Biaxial strain in the (0001) plane and the in-plane stress of Hf6CoBi2 (P-62m)

The aim was to find the biaxial strain in the (0001) plane at which the in-plane stress of Hf6CoBi2 (P-62m) reached 2.4 GPa, within 0.5 GPa. Each run was a PET-OMAD-S calculation in UPET. The calculations could be set up only at the following settings: -3, -1.5, +1.5 and +3 %.

The search began at -1.5 %, which gave -2.5 GPa.

The value so far was too low. Since more stretching needs more tensile stress, the next run used +3 %, which gave 4.3 GPa.

A linear estimate from the last two runs put the target at about +1.7 %, so the next run was at +1.5 %, the closest setting available. It gave 2.1 GPa.

The result matched the target of 2.4 GPa within the tolerance, and no further runs were made.